**Finding the biaxial strain in the (0001) plane that gives BaTiO3 (R3m) the right density**

Calculations with PET-OMAD-S+D3(BJ) in UPET 0.3.1 are used to track down the biaxial strain in the (0001) plane at which the density of BaTiO3 (R3m) comes to 6.25 g/cm³, allowing a margin of 0.01 g/cm³. Because runs can only be performed at 0, +0.5, +1 and +1.5 %, the question comes down to choosing among these settings.

The first run, at +0.5 %, gives 6.19 g/cm³.

It is known that stretching a crystal usually lowers its density. Since the value found so far is too low, the search shifts accordingly to 0 %, where the result is 6.24 g/cm³.

The result sits close enough to the target to count as a hit, and the search finishes after two runs.